## Solving for strain along [0001] under uniaxial stress: the density of ZnCd4TeSe4 (R3m)

We look for the strain along [0001] under uniaxial stress that brings the density of ZnCd4TeSe4 (R3m) to 5.367 g/cm³ within 0.004 g/cm³, using PBE in VASP 6.6.1. The set of possible settings consists of -2, -1, 0, +1 and +2 % and nothing in between.

The first run, at 0 %, gives 5.347 g/cm³. We know that stretching a crystal usually lowers its density. With the current value too low, this points to -2 %, which yields 5.390 g/cm³.

The linear estimate from the last two runs points to about -0.9 %. We run at -1 %, the closest available setting, and obtain 5.369 g/cm³. With this run the target 5.367 g/cm³ is met within the tolerance. The search is complete after three runs.